We search for the pressure that brings the band gap of Bi2SeO2 (I4/mmm) to 0.76 eV, with a tolerance of 0.01 eV. Each run uses r2SCAN+D3(BJ) in VASP. All structures had been relaxed beforehand with PBE. The calculations can be set up for the following settings and no others: 0, 1.5, 3 and 4.5 GPa.

The search begins at 0 GPa, with a result of 0.74 eV. The first result, taken at an end of the range, was too low. This leaves only one direction open. Running with 1.5 GPa gives 0.80 eV. Between the neighbouring settings 0 GPa and 1.5 GPa the result passes the target of 0.76 eV, yet neither falls within the tolerance. The closer one is 0 GPa, at 0.74 eV. By linear interpolation the target would be reached at about 0.5 GPa.